rev-vdW-DF2 calculations in VASP 6.6.1, done one candidate at a time, are used to find which of 10 crystals that contain tungsten has a formation energy within 0.0400 eV/atom of -0.6481 eV/atom.

The following table collects the mean nearest-neighbour distance of the candidates, as obtained in earlier calculations.

| candidate | mean nearest-neighbour distance (Å) |
|---|---|
| W2SeS3 (P-6m2) | 2.44 |
| Cu2WS4 (I-42m) | 2.27 |
| WSeS (Cm) | 2.46 |
| W2Te3Se (Imm2) | 2.67 |
| ReWS4 (P-6m2) | 2.41 |
| WMoSe4 (P-3m1) | 2.54 |
| ZrWN2 (P-6) | 2.10 |
| WSnO5 (Pmc2_1) | 1.87 |
| WMoTe3Se (C2/m) | 2.64 |
| TaW3S8 (Pmm2) | 2.42 |

For crystals that contain tungsten, earlier results suggest that the formation energy is mostly higher where the mean nearest-neighbour distance is larger. We use this as a guide. Starting with W2SeS3, we obtain -0.8560 eV/atom. Because the last result is too low, the next choice is WMoSe4, a crystal with a larger mean nearest-neighbour distance (2.54 Å). It gives -0.6167 eV/atom. This matches the target of -0.6481 eV/atom within the tolerance, so this crystal is the one we were looking for, found after two runs.